At which strain along [001] under uniaxial stress does the density of Mg5Zn2O7 (I4/mmm) reach 4.400 g/cm³, within 0.004 g/cm³? Calculations with PBE in VASP 6.6.1 are used to answer this question. Calculations are available only at the following settings: -2.4, -1.2, 0, +1.2 and +2.4 %.

At 0 %, the starting point, the calculation returns 4.422 g/cm³. It is well established that stretching a crystal usually lowers its density. As the current result was too high, the setting +2.4 % was the sensible next choice, and it returned 4.376 g/cm³. A straight line through the last two runs reaches the target at about +1.1 %. The nearest available setting is +1.2 %, which gives 4.400 g/cm³. This meets the target within the tolerance, and three runs were needed in all.

Taken together, the runs described above are set out in the table that follows, in chronological order.

| strain (%) | density (g/cm³) |
|---|---|
| 0 | 4.422 |
| 2.4 | 4.376 |
| 1.2 | 4.400 |